The question is which of 11 crystals that contain manganese has a volume per atom of 18.116 Å³, within 0.400 Å³. The volume per atom is calculated with rev-vdW-DF2 in VASP 6.6.1, one candidate at a time.

For each candidate, the mean atomic mass is already known. It is given below.

```
candidate      structure  mean atomic mass (u)
NbMnS4              Amm2                  46.0
MnTe         zinc blende                  91.3
MnBi2Te2S2           R3m                 113.2
MnBiS3              C2/m                  72.0
MnNiSb2S6             C2                  55.0
TiMnS2Br2           Pmm2                  54.5
MnTe2             P6_3mc                 103.4
MnZnO2              P4mm                  38.1
MnBr2               C2/m                  71.6
TiMnIr2Br12           C2                  90.4
MnBr2               R-3m                  71.6
```

Guide for the search: earlier results for crystals that contain manganese. In these, the volume per atom is mostly larger where the mean atomic mass is higher. The search starts with MnBiS3. The calculated volume per atom is 21.646 Å³. Since the value is too high, MnNiSb2S6 follows. Its mean atomic mass of 55.0 u is lower. The calculation gives 20.374 Å³. The value lies above the target. So the next candidate should have a lower mean atomic mass. NbMnS4 is chosen, at 46.0 u. Its result is 18.022 Å³. The condition is fulfilled by this crystal. No further candidates are examined.